Among 11 crystals that contain hafnium, one with a density of 8.446 g/cm³, within 0.400 g/cm³, was sought. Candidates were calculated one after another with optB88-vdW, using VASP.

The mean atomic mass was already known for each candidate and is listed below.

```json
[
  {"candidate": "Hf2BC", "structure": "R-3m", "mean atomic mass (u)": 94.95},
  {"candidate": "HfIr3", "structure": "Cu3Au type", "mean atomic mass (u)": 188.79},
  {"candidate": "Hf4CoP", "structure": "P4/mcc", "mean atomic mass (u)": 133.98},
  {"candidate": "Hf3Cu", "structure": "Cu3Au type", "mean atomic mass (u)": 149.75},
  {"candidate": "HfMoN2", "structure": "P312", "mean atomic mass (u)": 75.61},
  {"candidate": "ZrHf2C3", "structure": "P-3m1", "mean atomic mass (u)": 80.71},
  {"candidate": "HfTi2N3", "structure": "I4/mmm", "mean atomic mass (u)": 52.71},
  {"candidate": "HfIr2", "structure": "cubic Laves", "mean atomic mass (u)": 187.64},
  {"candidate": "Hf3GeO8", "structure": "P-43m", "mean atomic mass (u)": 61.34},
  {"candidate": "HfSi", "structure": "Cmmm", "mean atomic mass (u)": 103.29},
  {"candidate": "HfAlCu", "structure": "half-Heusler", "mean atomic mass (u)": 89.67}
]
```

The choice of candidates followed earlier results for crystals that contain hafnium, in which a higher mean atomic mass mostly came with a higher density.

First, Hf2BC was taken, giving a density of 11.864 g/cm³. Too high. The search moved to a lower mean atomic mass and chose HfTi2N3, at 52.71 u, which gave 8.397 g/cm³. With this result the crystal sought was found, and no further candidates were calculated.